The goal is the share of Ge replaced by Tl that brings the maximum gap near the Fermi level of GeSe (sheet) to 0.9 eV, with a tolerance of 0.1 eV. The runs use PBEsol in the unnamed code. We can run calculations only at 0, 5.56, 12.5 and 25 %.

The first run, at 25 %, gives 0.3 eV. An extreme setting gives the first value, and that value is too low. The search therefore continues on the one remaining side with 12.5 %, which returns 0.5 eV.

The direction is right, the step too small. A run further on, at 5.56 %, yields 0.7 eV. Continuing in the same direction, we run at 0 %, which returns 0.9 eV. This lies within the tolerance of the target, so the search ends here.